### A chosen ionisation energy sought among films that contain titanium

Which of 8 films that contain titanium has an ionisation energy of 7.61 eV within 0.10 eV? Ionisation energy is calculated one candidate at a time with revPBE in GPAW 26.7.0. Crystal structures relaxed with PBE before these calculations. The band gap of the candidates, from earlier calculations:

| candidate | crystal structure | film | band gap (eV) |
|---|---|---|---|
| TiPtSi(110) | half-Heusler | 10.4 Å | 0.2 |
| TiGeO4(010) | Cmmm | 16.3 Å | 1.1 |
| Zr2TiO6(010) | – | 8 Å, Ti at the surface | 2.3 |
| TiSiO4(010) | Cmmm | 12.7 Å | 1.2 |
| TiO2(100) | Pbcn | 9.2 Å | 2.4 |
| TiSiC2(11-20) | P3m1 | 8.0 Å | 0.8 |
| ZrTiO4(010) | P2_12_12 | 10.3 Å | 2.8 |
| HfTiO4(001) | P2/c | 7.7 Å | 2.2 |

Previous results for films that contain titanium mostly pair a larger band gap with a higher ionisation energy, and candidates are chosen accordingly.

The first candidate, TiGeO4(010), gives 7.47 eV. Since the target is undershot, the next candidate is TiSiO4(010), whose band gap is larger at 1.2 eV, and it returns 7.50 eV. Since the result falls short, the next pick has a larger band gap: HfTiO4(001) at 2.2 eV, yielding 5.92 eV. Against the rule of thumb, the result for HfTiO4(001) moved away from the target. Band gap alone does not decide it. Search continues. Since the result falls short, the next pick has a larger band gap: TiO2(100) at 2.4 eV, yielding 7.64 eV. This crystal is the one looked for, and the search ends here.